We have 12 crystals that contain lanthanum and want one with a Young's modulus of 86.8 GPa, give or take 4.0 GPa. The Young's modulus is calculated with PBE, using Quantum ESPRESSO 7.5, for one crystal at a time. The table below lists the mean nearest-neighbour distance of each candidate, taken from earlier calculations.

```
candidate,structure,mean nearest-neighbour distance (Å)
LaIO,P4/nmm,2.7691
LaSe,rock salt,3.0532
NaLaBiI,P4/mmm,3.2913
La2O3,P-3m1,2.4464
LaIn3,Cu3Au type,3.3923
LaLuSO2,P3m1,2.2256
LaPb3,Cu3Au type,3.5215
LaAlO3,cubic perovskite,2.0666
RbKLa2Te4,C2/m,3.3480
LaScAlBiO6,R3,2.0532
NaLaO2,I4_1/amd,2.4408
La2Se2S,P-6m2,2.9259
```

For crystals that contain lanthanum, earlier results give a useful rule: the mean nearest-neighbour distance and the Young's modulus mostly move in opposite directions, so a larger mean nearest-neighbour distance points to a lower Young's modulus. We let this guide the search. For LaIn3, our first candidate, the calculation gives 70.8 GPa. To bring the result up, we pick a crystal with a smaller mean nearest-neighbour distance, namely NaLaBiI at 3.2913 Å. The calculation gives 42.6 GPa. With NaLaBiI, the result moved away from the target although the mean nearest-neighbour distance pointed the other way. We take this into account and go on. We fell short, so next comes LaSe, whose mean nearest-neighbour distance of 3.0532 Å is smaller. Its result is 84.2 GPa. This crystal meets the target of 86.8 GPa within the tolerance, so it is the one we were looking for. The search took three runs.